**Search over pressure for a set band gap in NaSbF6 (Fm-3m)**

The aim is to find the pressure at which the band gap of NaSbF6 (Fm-3m) reaches 6.61 eV, to within 0.03 eV. Calculations with r2SCAN in GPAW 26.7.0 are used for this. The available settings are limited to 0, 2.5, 5 and 10 GPa.

The search starts at 0 GPa, which gives 6.46 eV. Because the opening run sat at an extreme of the range and fell short, the search can move in one direction only. 5 GPa is next and yields 6.74 eV.

By a linear estimate the target lies at about 2.7 GPa. The nearest setting is 2.5 GPa, and it returns 6.61 eV. This is within the tolerance, so the search ends.

Each run mentioned above appears in the following table, earliest first.

```json
[
  {"pressure (GPa)": 0, "band gap (eV)": 6.46},
  {"pressure (GPa)": 5, "band gap (eV)": 6.74},
  {"pressure (GPa)": 2.5, "band gap (eV)": 6.61}
]
```